Using PBE in GPAW, we search for the pressure at which the mean nearest-neighbour distance of LiAl (Fd-3m) comes to 2.64 Å, allowing a deviation of 0.01 Å. We can run the calculation only at 0, 4, 8 and 12 GPa.

The first run, at 0 GPa, gives 2.76 Å. The value so far is too high. Since pressure usually brings the atoms closer together, the next run moves to 4 GPa, which gives 2.69 Å. A straight line through the two latest runs meets the target near 6.9 GPa. The closest setting on offer is 8 GPa. It returns 2.64 Å. This lies within the tolerance, and the search ends after three runs.